Screening of crystals of three elements for a given effective hole mass

Target: effective hole mass of 0.409 mₑ (tolerance 0.020 mₑ). Candidates: 11 crystals of three elements. Method: PBE+D3, PySCF, one candidate per run. Structure relaxation was carried out with PBE+D3(BJ) prior to the calculations reported here. The minimum direct gap of each candidate is known from earlier calculations:

```
candidate	structure	minimum direct gap (eV)
GaInS2	Pm	1.0
Sb3AsSe3	R3m	1.1
HgSnS3	R-3	0.6
In2SeS	P-3m1	0.5
GaInS2	P-6m2	1.0
Ga4SeS3	P3m1	1.3
In2SeS	P6_3mc	0.5
Bi3SbS6	R3m	0.5
Ga4Te3S	P3m1	0.5
In4Se3S	Cm	0.4
SnPb3I8	P2/m	2.0
```

The choice of the next candidate follows a trend seen in earlier results for crystals of three elements: a larger minimum direct gap mostly comes with a larger effective hole mass. First calculated: Ga4Te3S, with an effective hole mass of 0.289 mₑ. The result falls short of the target. The next choice, HgSnS3, has a larger minimum direct gap of 0.6 eV and gives 0.419 mₑ. The crystal sought has been found, after two runs.